**Selecting a crystal by ionisation energy from films with (001) faces**

The question here is which of 13 films with (001) faces has an ionisation energy of 2.49 eV, within 0.10 eV. I calculated the ionisation energy for one candidate at a time with PBEsol in VASP. I list below the band gap of the candidates, as known from earlier calculations.

```
candidate      crystal structure                     film  band gap (eV)
NaClO3(001)               P2_1/m                    6.2 Å           5.39
LiNbO3(001)                 C2/c                   19.6 Å           2.77
AlAs(001)                   Pa-3                   13.9 Å           1.01
ZrTiO4(001)                 P2/c                   12.7 Å           2.23
MgSnO3(001)                 C2/m                   12.0 Å           2.08
HoN(001)               rock salt                    4.8 Å           0.17
Na3PS4(001)                    –   14 Å, S at the surface           2.39
LaNbO4(001)               I4_1/a                    8.6 Å           3.92
HfTiO4(001)                 C2/m                   21.7 Å           2.84
SiO2(001)               P4_12_12                    7.0 Å           3.56
BaO2(001)                 I4/mmm                   13.7 Å           2.11
AgP2(001)                 P2_1/c                   14.2 Å           0.24
TaAlSeO3(001)                  –  10 Å, Se at the surface           1.17
```

In earlier results for films with (001) faces, those with a larger band gap mostly had a higher ionisation energy. I relied on this when choosing the next candidate. I began with AgP2(001), which gave 5.22 eV. This is too high, so I turned to a crystal with a smaller band gap: HoN(001), whose band gap is 0.17 eV. It gave 2.55 eV. With this result inside the tolerance, this crystal is the one sought, found after two runs.